Which thickness of a film with (11-20) faces gives InHgPSe (R3m) the wanted minimum direct gap

To find the thickness of a film with (11-20) faces at which InHgPSe (R3m) has a minimum direct gap of 0.779 eV (within 0.020 eV), I ran PBEsol calculations in the unnamed plane-wave code. Calculations can only be done at 6.3, 8.4, 10.5 and 12.6 Å.

The first run is at 6.3 Å and gives 1.042 eV.

The opening run was at the limit of the settings and gave too high a value. All other settings are therefore on the same side, and 8.4 Å came next. It returned 0.981 eV.

Still short of the target, though moving the right way. A run further on at 10.5 Å gives 0.769 eV.

At 10.5 Å the result is 0.769 eV, so the target is met after three runs.

All runs mentioned so far are collected below in the order they were run.

\begin{tabular}{lr}
\hline
thickness (Å) & minimum direct gap (eV) \\
\hline
6.3 & 1.042 \\
8.4 & 0.981 \\
10.5 & 0.769 \\
\hline
\end{tabular}